# Tuning the volume per atom of Co2Ni2SiGe (P-6m2) through the pressure

Calculations with PET-OMat-S in UPET locate the pressure at which the volume per atom of Co2Ni2SiGe (P-6m2) comes to 10.85 Å³, accepting a deviation of 0.02 Å³. We compute this quantity only at 0, 2, 4, 6 and 8 GPa.

The search begins at 0 GPa, which yields 11.26 Å³. So far the value is too high. The known trend that pressure lowers the volume per atom points toward 2 GPa, and the run there produces 11.15 Å³.

A linear estimate from the last two runs puts the target near 7.5 GPa, so we run at 8 GPa, the closest available setting, and obtain 10.85 Å³. The result meets the tolerance, and no further runs are needed.